Finding the strain along [001] under uniaxial stress at which Zr3CN2 (Immm) reaches a target density

Using SIESTA 5.4.2 with PBE, we search for the strain along [001] under uniaxial stress that gives Zr3CN2 (Immm) a density of 6.957 g/cm³, accepting any result within 0.008 g/cm³ of this value. Only the settings -2, -1, 0, +1 and +2 % are admissible in the runs, which means that the search proceeds over these values alone.

Starting at 0 %, we obtain 6.934 g/cm³. As the current result is too low and stretching a crystal usually lowers its density, the search continues on the side this indicates, with -2 %. That run gives 7.011 g/cm³. Drawing a straight line through the two most recent results, we estimate that the target is reached near -0.6 %. We therefore run at -1 %, the closest available setting, and obtain 6.972 g/cm³. Since -1 % and 0 % are adjacent settings whose results bracket the target of 6.957 g/cm³, and neither result falls within the tolerance, the search closes without success. The best available choice is -1 %, at 6.972 g/cm³, and the straight line joining the two results meets the target at about -0.6 %.